## Searching crystals of space group C2/m that contain nitrogen for a target effective hole mass

The task is to find, among 12 crystals of space group C2/m that contain nitrogen, a crystal whose effective hole mass is 0.607 mₑ within 0.010 mₑ. Each candidate is calculated in turn with r2SCAN, using the unnamed code. Earlier calculations give the band gap of each candidate:

<table>
<tr><th>candidate</th><th>band gap (eV)</th></tr>
<tr><td>Al2GaIn3N6</td><td>1.890</td></tr>
<tr><td>YSc8AlGa2N12</td><td>0.747</td></tr>
<tr><td>Y6AlInN8</td><td>1.111</td></tr>
<tr><td>Y3Sc2AlN6</td><td>0.689</td></tr>
<tr><td>Sc4InN5</td><td>1.108</td></tr>
<tr><td>Sc2AlIn2N5</td><td>1.962</td></tr>
<tr><td>Y6AlGaN8</td><td>0.925</td></tr>
<tr><td>YIn4N5</td><td>0.838</td></tr>
<tr><td>Mg2ZnC3N6</td><td>3.451</td></tr>
<tr><td>Y3Sc2InN6</td><td>1.076</td></tr>
<tr><td>Ca3ZrHf2N6</td><td>0.849</td></tr>
<tr><td>Sc3AlN4</td><td>0.700</td></tr>
</table>

Earlier results for crystals of space group C2/m that contain nitrogen show that those with a larger band gap mostly have a larger effective hole mass. This guides the choice of the next candidate. We start with Sc3AlN4 and obtain 0.411 mₑ. This is too low, so the next candidate has a larger band gap: Al2GaIn3N6, at 1.890 eV. It gives 0.584 mₑ. A straight line through the last two results puts the target at a band gap of about 2.048 eV. Of the remaining candidates, Sc2AlIn2N5 comes nearest, at 1.962 eV, and gives 0.723 mₑ. The search ends without a match. From the results so far and the rule that guided the search, the wanted crystal should have a band gap between 1.890 eV and 1.962 eV. None of the untried candidates falls in that range. The closest result is that of Al2GaIn3N6, with 0.584 mₑ.